**Screening germanium-doped crystals by substitution energy**

Our aim was to identify, among 11 germanium-doped crystals, a crystal with a substitution energy of 1.60 eV to within 0.10 eV. Each candidate's substitution energy was calculated in turn with MACE-MPA-0 in MACE.

Previous calculations provide the change in volume per atom for all candidates, which are summarised in the table that follows.

```
candidate    crystal structure                                                                defect  change in volume (%)
ZnSnO3                     R-3                                            Ge-doped, cell of 40 atoms                -1.452
AlN                   wurtzite  Ge-doped, −1.5% biaxial strain in the (0001) plane, cell of 36 atoms                 0.856
In4CuAg3Te8                P-4                                            Ge-doped, cell of 32 atoms                -0.141
CrAlB3                      Cm                                            Ge-doped, cell of 30 atoms                 4.118
AlInP2                   P-4m2                                            Ge-doped, cell of 32 atoms                 0.544
Al2Ga2SiO8                  Cm                                            Ge-doped, cell of 26 atoms                 1.608
Si5SnC6                   P31m                                            Ge-doped, cell of 36 atoms                 0.864
TiFe4Si3                P4/mmm                                            Ge-doped, cell of 32 atoms                 0.900
BP                       I-4m2   Ge-doped, +1.5% biaxial strain in the (001) plane, cell of 32 atoms                 2.386
SnS2                     Fd-3m                                            Ge-doped, cell of 24 atoms                 1.091
NbSi2                   I4/mmm                                            Ge-doped, cell of 27 atoms                 0.757
```

Since earlier work on germanium-doped crystals found that a larger change in volume per atom usually accompanies a higher substitution energy, the candidates were chosen with this in mind. The search opened with Ge-doped AlN, which gave 3.22 eV. That was higher than wanted, so the search continued with Ge-doped ZnSnO3, which has a smaller change in volume per atom at -1.452 %. Its result was 0.02 eV. Following a straight line through the previous two results, we looked for a change in volume per atom near -0.312 %. The best match left was Ge-doped In4CuAg3Te8, with -0.141 %, and it gave 1.11 eV. A linear estimate from the latest two points places the target at a change in volume per atom of about 0.448 %, and Ge-doped AlInP2, whose change in volume per atom of 0.544 % is closest among those left, gave 1.65 eV. That matches the target of 1.60 eV, and the search was complete.